### Which of the cadmium-doped crystals has the wanted substitution energy

Which of 10 cadmium-doped crystals has a substitution energy of 2.00 eV, within 0.10 eV? The substitution energy is calculated for one candidate at a time, with PBE in Quantum ESPRESSO.

For each candidate, earlier calculations provide the change in volume per atom. These values are given in the table.

| candidate | crystal structure | defect | change in volume (%) |
|---|---|---|---|
| La3Sn | Cu3Au type | Cd-doped, cell of 32 atoms | 0.15 |
| LiAuS | Fddd | Cd-doped, cell of 24 atoms | 3.75 |
| VAl3O6 | R3 | Cd-doped, cell of 40 atoms | 1.67 |
| InAgSe2 | I-42d | Cd-doped, cell of 32 atoms | −0.56 |
| LiNbO3 | R-3 | Cd-doped, cell of 40 atoms | 2.62 |
| YSc2N3 | C2/m | Cd-doped, cell of 24 atoms | 1.59 |
| Sc3GaN4 | Pmm2 | Cd-doped, cell of 32 atoms | 1.81 |
| InCuO2 | P6_3/mmc | Cd-doped, cell of 32 atoms | 0.79 |
| AlNi | R-3m | Cd-doped, cell of 32 atoms | 1.52 |
| Al4GaP5 | R3m | Cd-doped, cell of 30 atoms | 1.38 |

Earlier results for cadmium-doped crystals show a trend. Those with a larger change in volume per atom mostly have a higher substitution energy. We use this to guide the choice.

1. First, Cd-doped InAgSe2 is calculated. The result is 0.66 eV.
2. The result is below the target. The next choice is Cd-doped InCuO2, with a larger change in volume per atom of 0.79 %. It gives 1.72 eV.
3. By a linear estimate, the target needs a change in volume per atom of about 1.15 %. Among the remaining crystals, Cd-doped Al4GaP5 is closest at 1.38 %. Its result is 2.05 eV.

The result is close enough to the target of 2.00 eV. This crystal is the answer, found after three runs.